## Which share of Se replaced by S gives GeSnSe4 (single layer) the band gap we want

So for GeSnSe4 (single layer), we're looking for the share of Se replaced by S where the band gap comes out at 0.93 eV, within 0.04 eV. The runs are PBEsol, done in GPAW. We can't pick any setting we like. We can run at 0, 25, 62.5, 87.5 and 100 %, and only there.

The first run is at 87.5 %, and it gives 0.80 eV. That's too low. One run doesn't tell us which way to go. So we try 100 % next. It gives 0.94 eV. Close enough to 0.93 eV. We can stop. Interpolated between the runs, the setting for exactly 0.93 eV is about 99.1 %.